This part of the data set records a search for the strain along [001] under uniaxial stress that brings the density of PtIrWMo (Pmm2) to 17.975 g/cm³, to within 0.020 g/cm³, using calculations with PBE in VASP 6.6.1. Because runs are possible only at -2, -1, 0, +1 and +2 %, any setting outside this list lies beyond what the data set can address.

Starting at 0 %, the value obtained is 18.174 g/cm³.

The result up to here was too high. Given that stretching a crystal usually lowers its density, the appropriate next setting was +2 %, and it gave 17.979 g/cm³. With this the search was complete, since the result is within the tolerance.